What biaxial strain in the (110) plane puts the in-plane stress of Si (diamond) at -1.6 GPa? Within 0.3 GPa is good enough. We try settings one by one with modified Tersoff in LAMMPS. We can't pick any setting we like. We can run at -1.5, -0.75, +0.75 and +1.5 %, and only there.

At +0.75 %, the result is 1.6 GPa. That's our starting point. Right now we are too high. Here is the physics: more stretching needs more tensile stress. That points to -0.75 %. The result is -1.8 GPa.

That is inside the tolerance. We end the search after two runs. Interpolating between runs, exactly -1.6 GPa would come at roughly -0.662 %.